Sought is the volume per atom at which Sn (Pm-3m) has a pressure of 4.6 GPa, within 0.5 GPa. Calculations with revPBE in the unnamed code are used. Results can be obtained at 26.362, 27.56, 28.759, 29.957, 31.155 and 32.354 Å³ and at no intermediate or additional settings.

At 31.155 Å³, a value of −1.2 GPa is obtained. It is known that a smaller volume means a higher pressure. With the current value too low, 29.957 Å³ was therefore chosen next, and 0.4 GPa was obtained.

A straight line through the last two runs reaches the target at about 26.8 Å³. The nearest available setting is 26.362 Å³, which gives 8.0 GPa. The linear estimate based on the last two runs is 28.0 Å³. Taking the nearest available setting, 27.56 Å³, yields 4.8 GPa. With this, 4.6 GPa is matched within the tolerance after four runs, and the search is closed.